At which strain along [0001] under uniaxial stress does the maximum zone-centre phonon frequency without LO shift of GaCuO2 (R-3m) reach 692.09 cm⁻¹, within 2.00 cm⁻¹? We answer this with PBEsol calculations in VASP. Runs are only possible at the following settings: -0.8, 0, +0.8 and +1.6 %.

The first run, at 0 %, gives 704.91 cm⁻¹. This is too high, and a single run does not show which way to go, so a second run follows at +1.6 %. It gives 680.59 cm⁻¹. A linear estimate through the two most recent results points to about +0.84 %. At +0.8 %, the nearest setting available, we get 692.85 cm⁻¹. The result falls within the tolerance, which completes the search in three runs.